Finding the biaxial strain in the (001) plane that gives RbLaAu4O8 (I-4) a target mean nearest-neighbour distance

Find the biaxial strain in the (001) plane for which the mean nearest-neighbour distance of RbLaAu4O8 (I-4) is 2.1064 Å, to within 0.0008 Å. The mean nearest-neighbour distance comes from MACE-MPA-0 calculations in MACE 0.3.16. The available settings are -3.6, -2.4, -1.2 and 0 %. There are no runs at any other setting.

Starting point: 0 %, which gives 2.1227 Å. Current value: too high. The physics says that stretching a crystal usually moves its atoms apart, so the next setting is -2.4 %, and it yields 2.1113 Å. On a straight line through the last two results, the target sits at about -3.4 %. At -3.6 %, the nearest setting, we get 2.1065 Å. Inside the tolerance. The search finishes after three runs.

The table below repeats each run from the text above, in chronological order.

\begin{tabular}{lr}
\hline
strain (\%) & mean nearest-neighbour distance (Å) \\
\hline
0 & 2.1227 \\
-2.4 & 2.1113 \\
-3.6 & 2.1065 \\
\hline
\end{tabular}